The goal here is to find the pressure at which Na2LiS3 (Amm2) has a density of 1.957 g/cm³, within 0.010 g/cm³. We answer this with PBE, using VASP. Keep in mind that the settings are fixed in advance. Only 0, 1.5, 3 and 4.5 GPa can be used.

The search begins with a run at 1.5 GPa, which gives 2.050 g/cm³. To correct a value that is too high, we use the fact that pressure raises the density. This leads to 0 GPa, and the run gives 1.954 g/cm³. This is within the tolerance, so the search ends after two runs. Between the runs, an interpolation gives about 0.05 GPa as the point where the value equals 1.957 g/cm³ exactly.